**Finding the biaxial strain in the (001) plane at which SiS2 (I-42d) reaches a target band gap**

We want to know at which biaxial strain in the (001) plane the band gap of SiS2 (I-42d) comes to 4.36 eV, allowing 0.01 eV either way. HSE06@PBE calculations in GPAW will tell us. For the geometry, we used structures that had already been relaxed with PBE. You can only run the calculation at the following settings: -0.8, 0, +0.8 and +1.6 %.

The calculation at 0 % comes out at 4.31 eV.

That is too low. One run does not show which way to go, so the second run is at +1.6 %. It gives 4.42 eV.

From a straight line through the last two points, the target should lie near +0.73 %. The closest setting we can use is +0.8 %, and there the result is 4.37 eV.

The result is within the tolerance, and the search is finished after three runs.

Here are all of these runs together, in the order we carried them out.

| strain (%) | band gap (eV) |
|---|---|
| 0 | 4.31 |
| 1.6 | 4.42 |
| 0.8 | 4.37 |